The pressure at which Si4C (C2/m) reaches a target volume per atom

Which pressure gives Si4C (C2/m) a volume per atom of 15.596 Å³, within 0.060 Å³? We address this with PET-OMAD-S calculations in UPET 0.3.1. Calculations are available only at 0, 3, 6 and 9 GPa.

The initial setting is 0 GPa. It yields 16.059 Å³. The current result is too high. It is known that pressure lowers the volume per atom. This points to 6 GPa, which yields 15.246 Å³. We draw a straight line through the last two results. It reaches the target at about 3.4 GPa. At 3 GPa, the nearest option, we obtain 15.627 Å³. The search is complete after three runs, as this result lies within the tolerance.